MnCoSb2As2 (Pm): finding the pressure that gives the wanted lattice parameter a

This report tracks a search: we vary the pressure for MnCoSb2As2 (Pm) until its lattice parameter a reaches 5.52 Å within 0.01 Å, calculating with PET-OMat-S in UPET. At present the workflow accepts just the settings 0, 4, 8, 12 and 16 GPa.

We begin with a run at 4 GPa, which gives 5.54 Å. The current value is too high, and pressure usually shortens the lattice parameters. The next run therefore uses 12 GPa and returns 5.49 Å. By a linear estimate, the target lies at about 7.2 GPa. The run at 8 GPa, the nearest available setting, gives 5.52 Å. The result matches 5.52 Å within the tolerance, and the search stops after three runs.